Using rev-vdW-DF2 in Quantum ESPRESSO 7.5, we determine at which pressure the density of BN (R3m) comes to 2.405 g/cm³, within 0.010 g/cm³. Calculations are available only at the following settings: 0, 1.5, 3 and 4.5 GPa.

Run one is made at 0 GPa. It gives 2.320 g/cm³.

The value so far is too low. Since pressure raises the density, the next setting to try is 1.5 GPa, which gives 2.409 g/cm³. Since this lies within the tolerance, the search is finished.